Sought: a crystal, out of 11 crystals that contain zirconium, whose shear modulus is within 3 GPa of 49 GPa. Method: PET-OMat-S. Program: UPET 0.3.1. One candidate per run. For each candidate, the mean nearest-neighbour distance from earlier calculations is as follows.

| candidate | mean nearest-neighbour distance (Å) |
|---|---|
| ZrWTe8 (P422) | 2.88 |
| ZrTi2VSi4 (Pmmm) | 2.61 |
| Zr3Ta3Ga4 (Amm2) | 2.65 |
| ZrTaNbN3 (P3m1) | 2.22 |
| Sc2ZrNbAg4 (Pmm2) | 2.93 |
| ZrTa2N3 (P-3m1) | 2.22 |
| ZrHfN2 (R3m) | 2.12 |
| ZrTi3Co4Sb4 (P-43m) | 2.56 |
| ZrNb4AlN6 (P3m1) | 2.18 |
| Zr4SiGe3 (Pmm2) | 2.77 |
| ZrTi5N6 (C2/m) | 2.11 |

For crystals that contain zirconium, earlier results indicate that the shear modulus is mostly lower when the mean nearest-neighbour distance is larger. This is used to select candidates. First, ZrTi3Co4Sb4 is calculated, giving 74 GPa. The result is too high. ZrWTe8, with a larger mean nearest-neighbour distance of 2.88 Å, follows and gives 17 GPa. From the last two results, a linear estimate places the target at a mean nearest-neighbour distance of about 2.70 Å. The candidate nearest to this is Zr3Ta3Ga4, with a mean nearest-neighbour distance of 2.65 Å. It gives 89 GPa. Linear estimate from the last two points: target at a mean nearest-neighbour distance of about 2.78 Å. Closest remaining candidate: Zr4SiGe3, at 2.77 Å. Result: 48 GPa. This crystal satisfies the tolerance for the target value 49 GPa, which ends the search after four runs.